The pressure at which InAlN2 (P3m1) reaches a given volume per atom

To find the pressure at which InAlN2 (P3m1) has a volume per atom of 12.95 Å³ (within 0.02 Å³), calculations were run with r2SCAN using VASP. The settings covered by the runs are 0, 1.5, 3, 4.5 and 6 GPa. No other settings can be checked with this data.

Starting at 3 GPa, the calculation gives 12.71 Å³. The value so far is too low. Since pressure lowers the volume per atom, the next run uses 0 GPa, which gives 12.94 Å³. Since this falls within the tolerance, the search is complete.